**Matching a target band gap within a set of crystals that contain gallium**

The 13 candidates are crystals that contain gallium, and the aim is a band gap of 1.302 eV within 0.100 eV. Calculations use rSCAN in GPAW 26.7.0, one candidate per run. The crystal structures had been relaxed with a different method, PBE, before these calculations.

Listed below is the mean atomic mass of each candidate, known beforehand.

```
candidate,structure,mean atomic mass (u)
ScGaN2,P3m1,35.7
AlGa6InN8,P-42m,42.0
AlGa,R-3m,48.4
AlGaO3,R-3,28.9
Al3Ga2As2P3,Cm,46.3
Ga2PN,P3m1,46.1
Sc2GaInN4,P-42m,41.3
Ga5Sb2AsP2,P1,72.9
YScGaN3,P3m1,40.9
Na2LiGa3Se3S3,P31c,49.6
BaCaAl4Ga4,Cmmm,56.4
Ga8SbP7,Cm,56.0
AlGaSbP,Pmm2,62.4
```

Earlier results for crystals that contain gallium show that those with a higher mean atomic mass mostly have a smaller band gap. This was used to guide the choice.

Ga5Sb2AsP2 is calculated first. Its band gap comes out as 0.822 eV.

The result is too low, so a crystal with a lower mean atomic mass is taken next: AlGaSbP, with 62.4 u. It gives 0.503 eV.

Contrary to the rule of thumb, the value for AlGaSbP lies further from the target. Evidently more than the mean atomic mass matters. The search proceeds. To bring the result up, Ga8SbP7 is calculated next, with a lower mean atomic mass of 56.0 u. It gives 0.607 eV.

Since the last value falls short of the target, a candidate with a lower mean atomic mass is chosen. Na2LiGa3Se3S3 (49.6 u) gives 1.282 eV.

The crystal sought has been found.